# The biaxial strain in the (100) plane at which Al2Ga4As5P (Cm) reaches the wanted minimum direct gap

In this part we want to find the biaxial strain in the (100) plane at which the minimum direct gap of Al2Ga4As5P (Cm) reaches 1.80 eV, within 0.04 eV. To answer this we ran calculations with PBE0@PBE in GPAW. The geometries were relaxed first, using PBEsol, and then kept fixed for these calculations. The runs were limited to -1.5, 0, +1.5 and +3 %, so no other settings were available to us.

The run at -1.5 % comes out at 2.50 eV. The value from the first run, at the extreme setting, was too high. With only one direction left to go, we moved on to +1.5 %. This run gave 2.11 eV.

Following a straight line through the two latest points, the target should be at roughly +3.9 %. At +3 %, the closest setting available, we get 1.78 eV. That is within the tolerance, so the search stops here.